Strain along [110] under uniaxial stress required for a given density of CdSe (zinc blende)

The objective is a density of 5.469 g/cm³ for CdSe (zinc blende), to within 0.005 g/cm³, by adjusting the strain along [110] under uniaxial stress. Each run is an r2SCAN calculation in the unnamed plane-wave code. Calculations are available only at the following settings: -3, -1.5, 0, +1.5 and +3 %.

An initial run is made at 0 % and gives 5.509 g/cm³. At this stage the result is too high. It is known that stretching a crystal usually lowers its density. The search therefore moves to +1.5 %, where the value is 5.488 g/cm³. A straight line through the last two runs reaches the target at about +2.9 %. The nearest available setting is +3 %, which gives 5.470 g/cm³. The result is close enough to the target, and the search stops after three runs.